**Finding the pressure that gives AlCuAg2 (P4/mmm) the wanted maximum zone-centre phonon frequency without LO shift**

At which pressure does the maximum zone-centre phonon frequency without LO shift of AlCuAg2 (P4/mmm) reach 306.9 cm⁻¹, within 3.0 cm⁻¹? I ran PBEsol calculations in SIESTA to find out. For this check, the available settings are 0, 4, 8 and 16 GPa, so the answer has to come from one of those.

Starting at 0 GPa gives 275.1 cm⁻¹.

The value from the first run is too low, and that run used the end setting of the range. So the only settings worth trying are on the opposite side. With 8 GPa the result is 307.6 cm⁻¹.

That meets the target of 306.9 cm⁻¹ within the tolerance. The search is finished.